**Finding the strain along [100] under uniaxial stress that gives B8PN7 (Cm) a chosen mean nearest-neighbour distance**

At which strain along [100] under uniaxial stress does the mean nearest-neighbour distance of B8PN7 (Cm) reach 1.5848 Å, within 0.0008 Å? Calculations with GFN1-xTB in tblite 0.8.0 answer this. Only -1.6, -0.8, 0, +0.8 and +1.6 % are possible as settings for the runs.

The first run, at 0 %, gives 1.5891 Å.

So far the result is too high. It is known that stretching a crystal usually moves its atoms apart. This points to -0.8 % as the next setting, which gives 1.5848 Å.

That lies within the tolerance around the target of 1.5848 Å. The search stops here.